For NbW (Cmmm), we look for the strain along [010] under uniaxial stress giving a transverse strain of -0.31 %, accepting results within 0.06 %. The calculations use optB88-vdW in CP2K. The workflow supports runs at the following settings only: -1.5, -0.75, +0.75 and +1.5 %.

Starting at -0.75 % gives a value of 0.28 %. At this point the result is too high. It is known that a crystal that is stretched in one direction usually shrinks across it, so the search moves to +1.5 %, obtaining -0.55 %. Drawing a straight line through the two most recent points suggests about +0.85 %. The closest setting that can be used is +0.75 %, yielding -0.28 %. With this value inside the tolerance, the workflow finishes.